Aim: find the biaxial strain in the (001) plane at which LiInO2 (I4_1/amd) has a strain normal to the plane of -2.300 %, within 0.300 %. The runs use PBEsol+D3(BJ) in SIESTA 5.4.2. For reference, the available settings are -3, -1.5, +1.5 and +3 %, and no others.

The first run, at -1.5 %, gives 1.974 %. Current result too high. Physically, a crystal that is stretched in a plane usually gets thinner across it. That points towards +1.5 %, which returns -1.608 %. The last step went the right way but not far enough, so the next run is at +3 %, further on. It gives -2.960 %. Search ends without a match. The target of -2.300 % falls between the results for +1.5 % and +3 %, adjacent settings, and both miss by more than the tolerance. Best available: +3 %, giving -2.960 %. Linear interpolation puts the target at roughly +2.3 %.

Summary of the runs, in chronological order:

| strain (%) | normal strain (%) |
|---|---|
| -1.5 | 1.974 |
| 1.5 | -1.608 |
| 3 | -2.960 |